Here we look for a crystal among 11 crystals that contain arsenic with a mean nearest-neighbour distance of 1.7967 Å, within 0.0200 Å, calculating the mean nearest-neighbour distance with PBEsol+D3 in GPAW 26.7.0 candidate by candidate. The mean atomic mass of each candidate is already known and listed below.

```
candidate  structure  mean atomic mass (u)
Ga4AsN3        P-43m                  49.5
GaAlAs2       Pmn2_1                  61.6
AlGaSbAs         R3m                  73.3
Al3AsP2         P3m1                  36.3
AlGa2As2P       Imm2                  57.9
AlBAsN           R3m                  31.7
AlIn2As3       I-4m2                  80.2
Al3AsP2           Cm                  36.3
BiAsTeSe2        R3m                 113.9
Ga2AsP          P3m1                  61.3
Ga2AsP           R3m                  61.3
```

As a guide, earlier results show that crystals that contain arsenic with a higher mean atomic mass mostly have a larger mean nearest-neighbour distance. The first crystal calculated is AlGa2As2P. Its mean nearest-neighbour distance is 2.3949 Å. That is above the target. Next comes AlBAsN, with a lower mean atomic mass of 31.7 u, and it gives 1.7863 Å. That is close enough to 1.7967 Å, which makes this the crystal the search was after.